**Finding the pressure that gives Ti3SnPb2O9 (P4/mmm) the wanted volume per atom**

For Ti3SnPb2O9 (P4/mmm), we search for the pressure that gives a volume per atom of 12.17 Å³ within 0.03 Å³, calculating each setting with PBE in VASP. Keep in mind that calculations are available only at 0, 2, 4 and 8 GPa, so the answer has to be one of these settings.

We start at 0 GPa and obtain 12.43 Å³. So far the result is too high. Recall that pressure lowers the volume per atom. Following that, we try 2 GPa next and obtain 12.29 Å³. Fitting a straight line to the last two results suggests 3.7 GPa. Rounding to the nearest available setting, we run 4 GPa and get 12.16 Å³. The result lies within the tolerance, and we are done.